To find a crystal among 10 crystals that contain molybdenum with an effective electron mass of 3.06 mₑ to within 0.10 mₑ, sequential PBE calculations were carried out in CP2K. For each candidate, the minimum direct gap had been obtained in earlier calculations. These values are shown below.

| candidate | structure | minimum direct gap (eV) |
|---|---|---|
| SrMoGeO6 | P312 | 1.96 |
| Na2MoSnO6 | R-3 | 2.19 |
| Ga2MoO6 | P4_2/mnm | 0.47 |
| WMoO6 | P4/n | 0.48 |
| Li2MoSnO6 | R3 | 2.38 |
| Al2MoO6 | P4_2/mnm | 0.72 |
| Li2HfMoO6 | C2 | 2.70 |
| Li3InMo2As2O14 | P-1 | 2.81 |
| Li3GaMo2As2O14 | P-1 | 2.75 |
| Li3AlMo2As2O14 | P-1 | 2.72 |

Previous results on crystals that contain molybdenum showed the minimum direct gap and the effective electron mass mostly rising together, those with a larger minimum direct gap having a larger effective electron mass. This guided the search.

We began with Li3GaMo2As2O14, which gave 2.42 mₑ. This result was too low, so a crystal with a larger minimum direct gap was taken next: Li3InMo2As2O14, with 2.81 eV, gave 3.07 mₑ. This crystal was therefore identified as the one sought, and the search ended after two runs.